Finding the pressure that gives Si5GeN8 (R-3m) a chosen density

The aim is to find the pressure at which Si5GeN8 (R-3m) has a density of 4.19 g/cm³, within 0.01 g/cm³. The runs were made with GFN1-xTB in tblite 0.8.0. The choice is limited to 0, 1.5, 3 and 6 GPa, since these are the only settings at which runs can be made.

The result of the first run, at 1.5 GPa, is 4.22 g/cm³. Here the value is too high, and pressure raises the density. This points to 0 GPa as the next setting, which yields 4.19 g/cm³. Since this falls within the tolerance, the search is complete after two runs.